The question was at which biaxial strain in the (001) plane the volume per atom of Nb2AsP (Imm2) would come to 16.91 Å³, with a tolerance of 0.04 Å³. Calculations with PBE in VASP were used to answer it. Runs were limited to -1, 0, +1 and +2 %, and the answer was sought among these settings only.

At 0 %, the first calculation gave 16.83 Å³. So far the value had been too low. It is established that stretching a crystal usually gives it more volume, so +2 % was chosen for the next run, and it gave 17.20 Å³. With the target lying between the runs at 0 % and +2 %, the next setting was +1 %. The result was 17.01 Å³. No setting met the requirement. The neighbouring settings 0 % and +1 % gave results on either side of 16.91 Å³, and both were outside the tolerance. 0 % came closest, at 16.83 Å³, and linear interpolation placed the target at roughly +0.4 %.